## Finding the biaxial strain in the (001) plane that gives Cs2SnPbCl6 (P4/mmm) a chosen in-plane stress

The task is to find the biaxial strain in the (001) plane at which Cs2SnPbCl6 (P4/mmm) has an in-plane stress of -1.5 GPa, within 0.1 GPa, using PBEsol in GPAW. Calculations are available only at -2, -1, +1 and +2 %.

The search starts at -1 %, which gives -0.7 GPa.

The value so far is too high. Since more stretching needs more tensile stress, the next setting is -2 %, which gives -1.5 GPa. The result is within the tolerance, and no further run is needed.